## Tuning the volume per atom of AgHgAsS3 (Cc) by changing the biaxial strain in the (001) plane

In this example, the question is at which biaxial strain in the (001) plane the volume per atom of AgHgAsS3 (Cc) reaches 22.149 Å³, within 0.040 Å³. To answer it, we run calculations with r2SCAN in VASP. For this question, the allowed settings are -4.5, -3, -1.5 and 0 %. A run at any other setting is not possible.

Our first try is at 0 %, and it gives 22.694 Å³. So far the value is too high. Since stretching a crystal usually gives it more volume, the next setting should lie on the side this points to, so we try -1.5 %. It gives 22.408 Å³.

A straight line through the last two runs reaches the target at about -2.9 %. The nearest available setting is -3 %, which gives 22.166 Å³. Here the result matches the target of 22.149 Å³ within the tolerance, and the search ends.